Using share of Se replaced by Te to adjust the mean nearest-neighbour distance of Nb2Se3S (single layer)

The goal is a mean nearest-neighbour distance of 2.607 Å for Nb2Se3S (single layer), with a tolerance of 0.004 Å. We vary the share of Se replaced by Te and calculate each case with PET-OMAD-S in UPET. Runs can only be made at 0, 33.3, 66.7, 83.3 and 100 %.

Our first run is at 66.7 %. It yields 2.579 Å.

The result is too low, but one point alone does not show the direction. A second run at 100 % gives 2.607 Å. That is close enough to 2.607 Å, and we can stop here.